We searched 12 crystals of space group C2/m for one with a formation energy of -1.53 eV/atom, within 0.07 eV/atom, computing the formation energy of each candidate in turn with PET-OMat-S+D3(BJ) in UPET 0.3.1.

Earlier calculations provide the mean nearest-neighbour distance for the candidates, as summarised in the table.

```json
[
  {"candidate": "Bi2TeSeS", "mean nearest-neighbour distance (Å)": 2.9139},
  {"candidate": "GaInSe2", "mean nearest-neighbour distance (Å)": 2.5826},
  {"candidate": "Sb4Te5Se", "mean nearest-neighbour distance (Å)": 3.0062},
  {"candidate": "Sc3InN4", "mean nearest-neighbour distance (Å)": 2.2280},
  {"candidate": "ZrHfN2Cl2", "mean nearest-neighbour distance (Å)": 2.3191},
  {"candidate": "CdHgCl4", "mean nearest-neighbour distance (Å)": 2.6667},
  {"candidate": "ZrHfSn2Se4S4", "mean nearest-neighbour distance (Å)": 2.6100},
  {"candidate": "Bi2TeSe2", "mean nearest-neighbour distance (Å)": 2.9450},
  {"candidate": "BiSbTe2S", "mean nearest-neighbour distance (Å)": 2.9496},
  {"candidate": "Ag2BiPS4", "mean nearest-neighbour distance (Å)": 2.5990},
  {"candidate": "AlCl3", "mean nearest-neighbour distance (Å)": 2.3287},
  {"candidate": "TaP2", "mean nearest-neighbour distance (Å)": 2.4341}
]
```

The choice is guided by earlier results for crystals of space group C2/m, in which a larger mean nearest-neighbour distance mostly came with a higher formation energy.

1. For BiSbTe2S, the first candidate, the formation energy is -0.27 eV/atom.
2. The result exceeds the target, so the next choice was TaP2, with its smaller mean nearest-neighbour distance of 2.4341 Å. It gives -0.71 eV/atom.
3. The value is above the target, and the next candidate therefore has a smaller mean nearest-neighbour distance. For Sc3InN4, with 2.2280 Å, the result is -1.54 eV/atom.

This is within the tolerance, so the crystal sought has been found after three runs.